## Searching crystals that contain tin for a target transverse speed of sound

Goal: find which of 13 crystals that contain tin comes to a transverse speed of sound of 3.174 km/s, within 0.070 km/s. I ran PET-OMat-S in UPET, one candidate after another. I had the mean atomic mass for every candidate beforehand. Here it is:

```
candidate	structure	mean atomic mass (u)
Ge4SnC	P3m1	70.21
LiMnSnO4	Pmc2_1	34.94
InAgSn	P3m1	113.80
GeSnTeS	P4/mmm	87.75
FeRu2Sn3	Imma	102.35
Lu5Sn3	P6_3/mcm	153.87
In2Ag3Sn2	C2/m	112.95
SnPbTe2	P4/mmm	145.28
Si6Ge3Sn2C	Cm	52.99
Co2CuAuSn2	P-3m1	102.63
SiGe4Sn3C8	Fmm2	48.18
Cd2SnS3	P-3m1	73.28
Ge2Sn2TeSe3	Cm	93.40
```

Among crystals that contain tin, a higher mean atomic mass has mostly gone with a lower transverse speed of sound in earlier results, so I let that guide which candidate to try.

1. For In2Ag3Sn2, the first one I calculated, the transverse speed of sound is 1.389 km/s.
2. That is too low, so next is a crystal with a lower mean atomic mass: LiMnSnO4, with 34.94 u. It gives 3.150 km/s.

This crystal fits the target within the tolerance, and I stopped the search after two runs.